### Tuning the band gap of BaF2 (fluorite) by thickness of a film with (111) faces

Using PBE in VASP 6.6.1, we search for the thickness of a film with (111) faces that gives BaF2 (fluorite) a band gap of 6.088 eV, within 0.007 eV. The settings available for the runs were 3.6, 7.2, 10.9 and 14.5 Å, and no others.

The first run, at 10.9 Å, gives 6.067 eV.
That is too low, and one run does not tell us which way to go, so a second run follows at 3.6 Å. It gives 5.619 eV.
That moved away from the target, so the next run is on the other side, at 14.5 Å, with 6.084 eV.
Since the result now agrees with the target within the tolerance, no further runs are needed.

The table below lists all the runs described above, in the order in which they were made.

| thickness (Å) | band gap (eV) |
|---|---|
| 10.9 | 6.067 |
| 3.6 | 5.619 |
| 14.5 | 6.084 |